The task is to find, among 10 crystals of space group R3m that contain nitrogen, a crystal whose mean nearest-neighbour distance is 2.27 Å within 0.01 Å. Each candidate is calculated in turn with PBEsol, using the unnamed code.

We start from the following table, which gives the known mean atomic mass of each candidate.

```
candidate   mean atomic mass (u)
TiTaCN                      63.7
AlGa4As4N                   62.0
ZrSn2N4                     55.0
Ti3CN                       33.9
AlMo2Si2N5                  34.5
In2PN                       68.7
AlGa3InN5                   42.1
Al5As2PN2                   34.4
NbRuCN                      55.0
AlInAsN                     57.7
```

Among crystals of space group R3m that contain nitrogen, a higher mean atomic mass has mostly gone with a larger mean nearest-neighbour distance in earlier results, and this guides which candidate to try.

The first candidate is AlMo2Si2N5, whose mean nearest-neighbour distance comes out at 1.96 Å. Since the value is too low, we choose In2PN, with a higher mean atomic mass of 68.7 u, and obtain 2.27 Å. This is the crystal that meets the target of 2.27 Å, and we stop after two runs.